Using PBEsol in VASP 6.6.1, I searched for the strain along the line at right angles to a shortest lattice vector under uniaxial stress at which As (single layer) has a band gap of 0.35 eV, to within 0.01 eV. The available runs cover 0, +1, +2 and +3 % and nothing in between.

The first run, at 0 %, gives 0.15 eV. My first run used a setting at one end of the available range, and the value came out too low. That left only the settings on one side. I ran +2 % next, and it gave 0.29 eV.

Drawing a straight line through the last two results puts the target at about +2.9 %. At +3 %, the nearest setting I can use, the result is 0.35 eV. That is within the tolerance, so I ended the search here after three runs.